## Selecting from crystals that contain calcium by band gap

Among 13 crystals that contain calcium, we seek a band gap of 0.536 eV, allowing a deviation of 0.100 eV. Calculations with rSCAN in VASP 6.6.1 proceed one candidate at a time.

The starting point is the volume per atom of each candidate, which earlier calculations supply as follows.

| candidate | volume per atom (Å³) |
|---|---|
| BaCaMg4Bi4 (P2/m) | 32.331 |
| CaPbP2 (I-42d) | 29.413 |
| BaCaHf2O6 (Amm2) | 13.979 |
| BaCaMg4P4 (P2/m) | 23.328 |
| Ca2ScNbO6 (P4/mmm) | 13.031 |
| CaSe (rock salt) | 26.147 |
| CaZnSe2 (P3m1) | 28.568 |
| CaPd2As2 (I4/mmm) | 18.920 |
| CaTi2PbO6 (P4/mmm) | 11.762 |
| CaSnO3 (R-3) | 13.395 |
| BaCa2PbBiSbS (I4mm) | 34.443 |
| CaCl2 (fluorite) | 24.898 |
| BaCaMg4Sb4 (P2/m) | 30.638 |

The choice of the next candidate follows a trend seen in earlier results for crystals that contain calcium: a larger volume per atom mostly comes with a smaller band gap. For CaCl2, our first candidate, the calculation yields 5.340 eV. Since the result exceeds the target, the next candidate has a larger volume per atom. We take BaCa2PbBiSbS (34.443 Å³) and find 0.597 eV. This crystal matches the target 0.536 eV and ends the search after two runs.